At which share of Na replaced by Li does NaI (rock salt) have a mean nearest-neighbour distance of 3.26 Å, within 0.01 Å? The calculations below, done with SevenNet-0 in SevenNet 0.13.0, answer this. Runs are possible only at 0, 25, 75 and 100 %.

The first run, at 100 %, gives 3.01 Å. With the first run at the limit of the range giving a value that was too low, every remaining setting lies on one side of it. Next in line was 25 %, which gave 3.21 Å.

Drawing a straight line through the last two results puts the target near 6 %. I ran the nearest setting, 0 %, and got 3.26 Å. At 0 % the result, 3.26 Å, meets the target of 3.26 Å. That took three runs.